# Adjusting the biaxial strain in the (111) plane to reach a target strain normal to the plane in Nb3Si (Pm-3n)

The task was to determine the biaxial strain in the (111) plane that brings the strain normal to the plane of Nb3Si (Pm-3n) to −1.24 % within 0.20 %. I used PBEsol in GPAW for this. Please keep in mind that the runs are restricted to -2.4, -1.2, +1.2 and +2.4 %.

I began at −2.4 %, which gave 2.39 %. With the result too high, I relied on the fact that a crystal that is stretched in a plane usually gets thinner across it. That points towards +1.2 %, which gave −1.17 %. With this result the target is met within the tolerance, after two runs.